Calculations with PBEsol, performed in the unnamed code, are used to determine the isotropic strain at which the energy above the undeformed crystal of CsPbCl3 (cubic perovskite) equals 3.3 meV/atom to within 1.0 meV/atom. Within this study, a crystal can be evaluated at +0.6, +1.2, +1.8, +2.4 and +3 % only.

The first run, at +0.6 %, gives 0.9 meV/atom. The result up to this point is too low. Given that the energy rises as the crystal is deformed further, the setting +1.2 % is examined next. It gives 3.4 meV/atom. With this result inside the tolerance, the search is complete after two runs.